Which of 13 crystals that contain lead has a minimum direct gap of 0.34 eV, within 0.08 eV? The minimum direct gap is calculated with PBE in FLEUR MaX-R8.1, one candidate at a time. All calculations used structures relaxed earlier with PBEsol. For all candidates the mean atomic mass is known and listed below.

| candidate | mean atomic mass (u) |
|---|---|
| Pb5TeSe4 (C2/m) | 147.95 |
| CsRbPb2I6 (P4/mmm) | 139.42 |
| TiSnPb2O6 (P4mm) | 67.70 |
| Si2SnPbO8 (Pmmm) | 42.51 |
| CsPbIBr2 (P4/mmm) | 125.36 |
| ScTaPb2O6 (Fm-3m) | 73.63 |
| SiPbS3 (R3c) | 66.29 |
| GePb2Te2S (P3m1) | 129.05 |
| Ru2Pb3 (P-4c2) | 164.75 |
| Cd3PbTe2Se2 (Cm) | 119.70 |
| PbS (zinc blende) | 119.63 |
| Hf2SnPbO6 (P4/mmm) | 77.89 |
| MgPb2SeS2 (P3m1) | 96.97 |

For crystals that contain lead, earlier results link a higher mean atomic mass to a smaller minimum direct gap in most cases. The choice follows this rule. First candidate: PbS. Its minimum direct gap comes out as 1.22 eV. Too high. Next is a crystal with a higher mean atomic mass: Ru2Pb3, at 164.75 u. It gives 0.20 eV. Following a linear estimate, the target should lie at a mean atomic mass of about 158.56 u. No remaining crystal is closer to this than Pb5TeSe4, at 147.95 u. Its result is 0.37 eV. The target of 0.34 eV is met by Pb5TeSe4, at 0.37 eV, after three runs.